Strain along [0001] under uniaxial stress needed for a given mean nearest-neighbour distance in Ti2Al3PtRu4 (R3m)

We look for the strain along [0001] under uniaxial stress that brings the mean nearest-neighbour distance of Ti2Al3PtRu4 (R3m) to 2.568 Å, within 0.004 Å, using PBE calculations in Quantum ESPRESSO 7.5. Runs are possible only at the following settings: -3, -1.5, 0, +1.5 and +3 %.

At 0 % the first run gives 2.591 Å.

So far the value is too high, and stretching a crystal usually moves its atoms apart. Hence the next run uses -1.5 %. Result: 2.567 Å.

This matches the target of 2.568 Å within the tolerance, so the search ends after two runs.

Interpolating between the runs gives about -1.44 % for exactly 2.568 Å.